The question for this part of the work was which of 9 crystals that contain antimony reaches a maximum zone-centre phonon frequency without LO shift of 229.8 cm⁻¹, within 20.0 cm⁻¹. We answered it with PBE calculations in VASP, one candidate after another.

The mean atomic mass of every candidate is already known and is listed in the table below.

```json
[
  {"candidate": "Al5SbAs3P", "structure": "R3m", "mean atomic mass (u)": 51.2},
  {"candidate": "MnZnSb2O7", "structure": "C2", "mean atomic mass (u)": 43.3},
  {"candidate": "Al2In3SbAs4", "structure": "R3m", "mean atomic mass (u)": 82.0},
  {"candidate": "AlGaSbP", "structure": "Pmm2", "mean atomic mass (u)": 62.4},
  {"candidate": "PbSb2O6", "structure": "P-31m", "mean atomic mass (u)": 60.7},
  {"candidate": "Ca3SbN", "structure": "Pm-3m", "mean atomic mass (u)": 51.2},
  {"candidate": "AlGa3InSb5", "structure": "Imm2", "mean atomic mass (u)": 96.0},
  {"candidate": "CsHgSb", "structure": "P6_3/mmc", "mean atomic mass (u)": 151.8},
  {"candidate": "Al4SbAs2P", "structure": "P-42m", "mean atomic mass (u)": 51.3}
]
```

For crystals that contain antimony, previous results indicate that the maximum zone-centre phonon frequency without LO shift tends to be lower where the mean atomic mass is higher, and the choice of the next candidate followed this trend.

The first candidate was Al4SbAs2P, whose maximum zone-centre phonon frequency without LO shift came out as 383.1 cm⁻¹. The result was too high. We therefore chose a candidate with a higher mean atomic mass, Al2In3SbAs4 with 82.0 u, and obtained 337.9 cm⁻¹. With the value above the target, we moved to AlGa3InSb5, whose mean atomic mass of 96.0 u is higher, and found 309.6 cm⁻¹. That was higher than wanted, so the search continued with CsHgSb, which has a higher mean atomic mass at 151.8 u. Its result was 109.8 cm⁻¹. After four runs, the search closes without finding the crystal it was looking for. The rule behind the search, applied to the results so far, calls for a mean atomic mass between 96.0 u and 151.8 u, but no candidate that remains untried lies within those bounds. Of the crystals computed, AlGa3InSb5 came closest, with 309.6 cm⁻¹.